This search looks for the biaxial strain in the (0001) plane at which the strain normal to the plane of RhTe2 (CdI2 type) hits 3.1 % to within 0.3 %, using PBE+rVV10L as implemented in VASP 6.6.1. Calculations can be done at -2.4, -1.2, +1.2 and +2.4 %, and at no other setting.

The first run, at +2.4 %, gives -2.6 %.

The value so far is too low. Since a crystal that is stretched in a plane usually gets thinner across it, the next setting to try is -1.2 %, which gives 1.4 %.

The linear estimate from the two latest results is about -2.7 %. At -2.4 %, the nearest available setting, the result is 2.9 %.

That is within the tolerance, so the search ends here.